# Tuning the mean nearest-neighbour distance of ZrTi3O8 (Cm) by biaxial strain in the (100) plane

For ZrTi3O8 (Cm), the biaxial strain in the (100) plane is adjusted until the mean nearest-neighbour distance comes to 1.8939 Å, within 0.0005 Å. The mean nearest-neighbour distance is calculated with PBE in the unnamed code. Runs are available only at 0, +0.8, +1.6 and +2.4 %.

The first setting is +1.6 %. It gives 1.8913 Å. The last result was too low. The next setting was chosen on the side indicated by a known effect. That effect is that stretching a crystal usually moves its atoms apart. With +2.4 %, the value is 1.8941 Å. The target of 1.8939 Å is reached within the tolerance. The search ends here after two runs. Interpolation between the runs puts an exact 1.8939 Å at about +2.343 %.